Among 13 crystals of three elements, we look for one with a band gap of 0.43 eV, within 0.05 eV. Each candidate is calculated in turn, using PBE+D3(BJ) in GPAW.

The following table collects the formation energy of the candidates, as found in earlier calculations.

| candidate | structure | formation energy (eV/atom) |
|---|---|---|
| AlCuCl4 | Cmmm | -1.153 |
| HfPtS4 | C2/m | -0.982 |
| SnSeS | R3m | -0.217 |
| NbMoS4 | P-3m1 | -1.086 |
| LiAgGe | P6_3/mmc | -0.196 |
| AlCuBr4 | Cmmm | -0.905 |
| MgSn5O6 | Pm | -1.421 |
| Si4GeC7 | P-6 | 0.441 |
| HfSnS4 | C2/m | -1.067 |
| YCuS2 | Pnma | -1.450 |
| InSb3Te6 | Cm | -0.154 |
| WMo3O8 | P-6m2 | -1.887 |
| Be4TeO7 | F-43m | -2.165 |

Earlier results for crystals of three elements show that those with a higher formation energy mostly have a smaller band gap. This guides the choice of the next candidate.

For the first candidate, SnSeS, the calculation gives 0.00 eV. The value is below the target, so we turn to a crystal with a lower formation energy. For AlCuBr4, at -0.905 eV/atom, the result is 0.44 eV. This result is within the tolerance of the target value, so the search stops, having needed two runs.